Goal: a density of 4.834 g/cm³, within 0.200 g/cm³. Candidates: 13 crystals of space group P3m1. Method: PBEsol in VASP 6.6.1, one candidate per run.

Known in advance: the mean atomic mass of each candidate. Here it is:

```
candidate  mean atomic mass (u)
SrAlSnH                      59
YAgSe2                       89
AuPd2Sn2                    129
Zr2HfC2N                     66
GaIn3N4                      59
In2NiPd                      99
In3Sb2N                     100
AgHgBrCl                    106
NaCu4SeS3                    50
ZrHfAsC                      89
Mg2ZnO3                      27
Si6GeSn                      45
LaY2TiO6                     46
```

In crystals of space group P3m1, mean atomic mass and density mostly rise together: a higher mean atomic mass goes with a higher density. Earlier results show this, and we use it here.

The search begins with Si6GeSn, which gives 3.396 g/cm³. Below the target. Next candidate: Zr2HfC2N, with a higher mean atomic mass of 66 u. Result: 8.979 g/cm³. A straight line through the last two results reaches the target at a mean atomic mass near 50 u. The closest candidate still left is NaCu4SeS3 (50 u), which gives 4.921 g/cm³. This is the crystal we wanted. It took three runs.